### Finding the biaxial strain in the (001) plane that gives BaSr3O4 (Pm-3m) a target density

We ask at which biaxial strain in the (001) plane the density of BaSr3O4 (Pm-3m) reaches 5.65 g/cm³, within 0.02 g/cm³. We answer this with LDA+SOC calculations in the unnamed code. Calculations are available only at -2, -1, 0, +1 and +2 %.

We start at 0 %. This gives 5.57 g/cm³.

The result to date is too low. The next step follows from the fact that stretching a crystal usually lowers its density. Setting -1 % gives 5.65 g/cm³. This agrees with the target within the tolerance, and the search ends.